So for MgTi2O5 (Cmcm), we're looking for the pressure where the lattice parameter a comes out at 3.7080 Å, within 0.0020 Å. The runs are PBEsol, done in ABINIT. The choices are 0, 3, 6 and 9 GPa. Those are the only settings we can run.

We start at 0 GPa. That gives 3.7211 Å. Our value is too high. Because pressure usually shortens the lattice parameters, the next step is 6 GPa. It gives 3.6949 Å. Draw a straight line through the last two runs. It hits the target at about 3.0 GPa. The nearest setting we can use is 3 GPa. There we get 3.7073 Å. That is within the tolerance. We stop here.